At what pressure does LaScO3 (R-3c) arrive at a lattice parameter c of 13.834 Å, give or take 0.010 Å? The search below answers this with PET-MAD-S 1.6 calculations in UPET. Because runs can only be performed at 0, 2, 4 and 6 GPa, the question comes down to choosing among these settings.

At 2 GPa, the opening run comes out at 13.758 Å.

It is known that pressure usually shortens the lattice parameters. Since the value found so far is too low, the search shifts accordingly to 0 GPa, where the result is 13.840 Å. This is within the tolerance of the target value, so no further runs are needed.